The question addressed is at which biaxial strain in the (001) plane the minimum direct gap of Ti3Se2O4 (C2) comes to 3.13 eV, within 0.01 eV. It is answered with PBE0 calculations in the unnamed plane-wave code. The crystal structures had been relaxed beforehand with PBE. Runs are possible only at the following settings: -3, -1.5, 0, +1.5 and +3 %.

A value of 3.07 eV results from the initial run at 0 %. This is too low, and one run does not show which way to go, so a second run is made at −3 %. It gives 3.13 eV. The tolerance is met, and the search is concluded after two runs.